This section determines which pressure brings the density of states near the Fermi level of TaInO2 (R-3m) to 0.288 states/eV per atom within 0.007 states/eV per atom, using PBEsol in VASP. Calculations are available only at 0, 5, 10 and 15 GPa.

Beginning at 0 GPa, the calculation returns 0.436 states/eV per atom.

A value that is too high at the extreme setting of the range leaves only one direction open. The search continued with 10 GPa and obtained 0.315 states/eV per atom.

Since the last step did not go far enough, the setting is advanced to 15 GPa, which yields 0.291 states/eV per atom.

This satisfies the tolerance around the target 0.288 states/eV per atom, and the search concludes after three runs.